Among 10 crystals of space group P4/mmm that contain oxygen, we want one whose effective electron mass is 0.60 mₑ, within 0.02 mₑ. The effective electron mass comes from PBEsol calculations in VASP 6.6.1, one crystal at a time. We did not relax the structures with the same method. The relaxation was done before, with PBE.

Here is the band gap for each candidate, taken from earlier calculations.

\begin{tabular}{lr}
\hline
candidate & band gap (eV) \\
\hline
Ba2SrHf3O9 & 3.481 \\
CsCa2Nb3O10 & 1.545 \\
LaLuAl2O6 & 3.133 \\
SrCaZr2O6 & 3.239 \\
SrCaSn2O6 & 1.154 \\
BaSrTi2O6 & 1.697 \\
LiZr2BiO6 & 1.740 \\
BaCaSn2O6 & 0.822 \\
ZrSnPb2O6 & 2.180 \\
Ba2ZrTiO6 & 2.139 \\
\hline
\end{tabular}

Earlier results for crystals of space group P4/mmm that contain oxygen show a pattern. Those with a larger band gap mostly have a larger effective electron mass. This guides our choice. The search begins with BaSrTi2O6, which gives 0.57 mₑ. This is too low. So we pick a crystal with a larger band gap: Ba2ZrTiO6, with 2.139 eV. It gives 0.60 mₑ. This value is close enough to 0.60 mₑ. We have found our crystal.